# Finding the pressure that gives MgZn2SnO4 (C2/m) the wanted lattice parameter a

We want to find the pressure at which MgZn2SnO4 (C2/m) has a lattice parameter a of 9.922 Å, give or take 0.010 Å. To find it, we run r2SCAN in VASP 6.6.1. Runs exist for 0, 4, 8 and 12 GPa. Those are the only settings we can pick from.

We start at 0 GPa and get 10.136 Å. The value so far is too high. We know that pressure usually shortens the lattice parameters, so the next setting should lie on the side that corrects this. That points to 8 GPa, which gives 9.974 Å. A straight line through the last two results hits the target at roughly 10.6 GPa. The nearest setting to that is 12 GPa, which gives 9.924 Å. This is close enough to the target of 9.922 Å, and we can stop.